The goal is to find the biaxial strain in the (100) plane at which the minimum direct gap for ZnSO4 (Pnma) comes to 3.951 eV, within 0.009 eV. I ran PBE calculations in GPAW at several settings. We can only run at -3, -2, -1 and 0 %, which means the closest match among those is the best we can report.

I started at 0 % and got 3.886 eV.

Since the first run used an extreme setting and its value was too low, the search can only move one way from there. The next run, with −1 %, gave 3.945 eV. This one is inside the tolerance, which ends the search.